The aim is to find, among 8 crystals of space group Cmmm that contain nickel, one with a Debye temperature of 334.4 K, within a tolerance of 7.0 K. The calculations use PET-OMat-S in UPET and are done one candidate at a time. We already have the volume per atom of every candidate from earlier calculations. These values are:

| candidate | volume per atom (Å³) |
|---|---|
| CrNi5 | 10.9 |
| GdCoNi4 | 13.7 |
| LaNi2Cu3 | 15.0 |
| MnNi2Pt3Ru2 | 13.6 |
| HfNi4AsP | 12.7 |
| Al6NiRh2Ru3 | 13.3 |
| Ti6Co2NiW3 | 14.7 |
| Zr2ZnInNi | 18.4 |

In earlier results for crystals of space group Cmmm that contain nickel, the Debye temperature was mostly lower when the volume per atom was larger. The next candidate is chosen with this in mind.

Starting with GdCoNi4, we obtain 374.3 K.

The result lies above the target, so the search moves to a larger volume per atom. LaNi2Cu3, at 15.0 Å³, gives 323.7 K.

A straight line through the last two results puts the target at a volume per atom of about 14.7 Å³. Of the remaining candidates, Ti6Co2NiW3 comes nearest (14.7 Å³), and it gives 332.5 K.

That matches the target of 334.4 K, so this crystal is the one sought.